# Search for a target maximum zone-centre phonon frequency without LO shift among crystals that contain oxygen

To identify which of 12 crystals that contain oxygen has a maximum zone-centre phonon frequency without LO shift of 662.40 cm⁻¹ within 20.00 cm⁻¹, we compute the maximum zone-centre phonon frequency without LO shift of individual candidates sequentially with r2SCAN in the unnamed plane-wave code. The mean nearest-neighbour distance of each candidate, known from earlier calculations, is listed below.

| candidate | structure | mean nearest-neighbour distance (Å) |
|---|---|---|
| WTeO6 | R-3 | 1.90 |
| Ba2AlSbO6 | P4/mmm | 2.13 |
| Ba3Hf2SnO9 | P4/mmm | 2.25 |
| CaCd3O4 | Pm-3m | 2.36 |
| Sc2TiSnO7 | Cm | 1.91 |
| Sr3MgNb2O9 | P-3m1 | 2.13 |
| Ca2ZnO3 | P-3m1 | 2.28 |
| CdSiO3 | R-3 | 1.86 |
| ScAlAg2O4 | P-3m1 | 2.04 |
| Sr2HfSiO6 | Fm-3m | 2.02 |
| CaPbO3 | R-3 | 2.18 |
| InBi2BrO4 | P4/mmm | 2.39 |

For crystals that contain oxygen, prior data suggest that the mean nearest-neighbour distance and the maximum zone-centre phonon frequency without LO shift move in opposite directions: a larger mean nearest-neighbour distance mostly coincides with a lower maximum zone-centre phonon frequency without LO shift. This relation is used to guide the search.

The initial candidate, Sc2TiSnO7, returns a maximum zone-centre phonon frequency without LO shift of 942.14 cm⁻¹. With the result too high, CaPbO3 is selected for its larger mean nearest-neighbour distance (2.18 Å). Its calculated value is 552.62 cm⁻¹. With the result too low, Sr2HfSiO6 is selected for its smaller mean nearest-neighbour distance (2.02 Å). Its calculated value is 862.54 cm⁻¹. The result being too high, the search proceeds to Ba2AlSbO6, whose mean nearest-neighbour distance of 2.13 Å is larger. It returns 676.21 cm⁻¹. With this result, the desired crystal has been found after four runs in total.